## The biaxial strain in the (001) plane at which MnNi2Pt (Pmm2) attains a given maximum atomic spin moment

The question is at which biaxial strain in the (001) plane the maximum atomic spin moment of MnNi2Pt (Pmm2) reaches 3.296 μB, within 0.010 μB. Calculations with PBEsol in VASP 6.6.1 answer it. Calculations are available only at -2, -1, 0, +1 and +2 %.

At 0 %, the first run yields 3.433 μB. The value exceeds the target, and the way to go is not yet known. A run at +1 % gives 3.492 μB. A straight line through the last two runs reaches the target at about −2.3 %. The nearest available setting, −2 %, gives 3.289 μB. This lies within the tolerance, and the search ends after three runs.